Calculations with PET-OMat-S in UPET are used to identify, among 14 crystals of space group P2/m that contain copper, a crystal with a minimum optical phonon frequency of 100 cm⁻¹, within 2 cm⁻¹. Candidates are taken one at a time.

Earlier calculations give the following values of bulk modulus for the candidates.

| candidate | bulk modulus (GPa) |
|---|---|
| In6CoCu2Pd3 | 88.77 |
| Co2CuAg3 | 111.09 |
| CoCu2Ag | 130.84 |
| Co2CuAg | 145.98 |
| Cu2Au3Pd2Si3 | 128.01 |
| Al2NiCu | 131.30 |
| Co4NiCu2Ir | 188.44 |
| NiCuSe2S2 | 79.32 |
| Cu3PtSn4 | 84.88 |
| Fe3Cu4Pd3Pt2 | 154.73 |
| CoCu | 169.00 |
| AlNiCu2 | 149.23 |
| AlCu2Ag | 116.29 |
| NiCu2Ag | 141.60 |

Previous results for crystals of space group P2/m that contain copper show bulk modulus and minimum optical phonon frequency rising together in most cases, those with a higher bulk modulus having a higher minimum optical phonon frequency. This was used to direct the search.

In6CoCu2Pd3 is calculated first and gives 39 cm⁻¹. The result lies below the target, so CoCu, whose bulk modulus is higher at 169.00 GPa, is calculated next. It yields 99 cm⁻¹. Its value lies within the tolerance, and it is thus the crystal sought.